## Cd6TeSe2S3 (Cm): volume per atom as a function of biaxial strain in the (001) plane

This entry seeks the biaxial strain in the (001) plane at which Cd6TeSe2S3 (Cm) has a volume per atom of 28.685 Å³. A deviation of 0.030 Å³ is accepted. The runs use PBE in the unnamed code. The permitted settings are -1, -0.5, 0, +0.5 and +1 %. Runs at other settings are not possible.

At 0 % the result is 28.807 Å³. The value so far is too high. It is known that stretching a crystal usually gives it more volume. The next setting is chosen on the side this points to. That setting is -1 %. It gives 28.551 Å³. The last two runs define a straight line. It meets the target at about -0.48 %. At -0.5 %, the nearest setting, the value is 28.680 Å³. The tolerance is met. The search is complete after three runs.